### Sb2S3 (single layer): biaxial strain in its plane required for a given band gap

This report covers a search for the biaxial strain in its plane that gives Sb2S3 (single layer) a band gap of 1.919 eV within 0.008 eV, based on HSE06@PBE calculations in GPAW. Structures used here come from an earlier relaxation with PBE. Only 0, +0.8, +1.6 and +2.4 % are available as settings for the runs.

Starting at 0 %, the result is 1.935 eV.
Setting +1.6 % was chosen next. The first run, at the end of the available range, had given a value above the target, which leaves only settings on one side. The run with +1.6 % gives 1.841 eV.
The target lies between the results at 0 % and +1.6 %. The next run, at +0.8 %, gives 1.894 eV.
Neither 0 % nor +0.8 % gives a result within tolerance, although the target of 1.919 eV lies between them and no setting exists in between. The better of the two is 0 %, at 1.935 eV. A linear estimate places the target at approximately +0.31 %.